**Screening of crystals that contain silver for a target elastic constant C11**

The task is to find, among 10 crystals that contain silver, one with an elastic constant C11 of 88.0 GPa within 2.0 GPa. Candidates are calculated one by one with LDA in CP2K 2026.2. Each candidate's volume per atom, as found in earlier calculations, appears in the table below.

| candidate | structure | volume per atom (Å³) |
|---|---|---|
| Ag2Te | antifluorite | 23.4 |
| ZnAg | CsCl type | 14.8 |
| YInAg2Se4 | I-4 | 27.5 |
| CrAgTeSe | R3m | 22.0 |
| AlGaAg2Se4 | I-4 | 23.6 |
| GaAgSe2 | I-42d | 23.8 |
| Cu2AgSn | P-6m2 | 16.9 |
| YInAg2S4 | I-4 | 24.1 |
| TlAgSe2 | I-42d | 27.8 |
| AlGaAg2S4 | I-4 | 20.3 |

For crystals that contain silver, earlier results link a larger volume per atom to a lower elastic constant C11 in most cases. The choice of the next candidate follows this trend.

For the first candidate, CrAgTeSe, the elastic constant C11 comes out as 95.8 GPa. Since the value lies above the target, AlGaAg2Se4 is chosen next for its larger volume per atom of 23.6 Å³. It yields 87.2 GPa. Its result meets the target of 88.0 GPa within the tolerance, and the search among the crystals ends.